**Finding the share of Ge replaced by Si that gives MgGeN2 (Pna2_1) a chosen lattice parameter b**

The goal is to find the share of Ge replaced by Si that gives MgGeN2 (Pna2_1) a lattice parameter b of 6.67 Å, within 0.01 Å. Calculations with PET-OMat-S in UPET are used for this. Results can be computed for 0, 25, 50, 75 and 100 %, but not for any other setting.

The first calculation is at 75 %. The result is 6.54 Å.

The first result is too low. It is not yet clear which way to go. To find out, a run at 100 % follows. It gives 6.50 Å.

The result got worse after the last step. So I went the other way, to 50 %. There the result is 6.58 Å.

The direction of the last step was correct. It was just too small. A run further on, at 0 %, gives 6.66 Å.

This result is within the tolerance of the target. The search ends here.